We seek the strain along [0001] under uniaxial stress at which SiO2 (P3_221) has a maximum zone-centre phonon frequency without LO shift of 1148 cm⁻¹, to within 1 cm⁻¹. The maximum zone-centre phonon frequency without LO shift is calculated with PBEsol using VASP 6.6.1. Consider only -1.2, 0, +1.2 and +2.4 %, since runs at any other setting are not possible here.

At 0 %, the calculation yields 1140 cm⁻¹. The value is below the target, and a single point gives no direction. We therefore try -1.2 %, which gives 1138 cm⁻¹. We reverse direction and calculate at +1.2 %, obtaining 1143 cm⁻¹. The value moved toward the target but did not reach it, so we continue to +2.4 %. The result is 1148 cm⁻¹. This meets the target of 1148 cm⁻¹ within the tolerance. The search ends after four runs.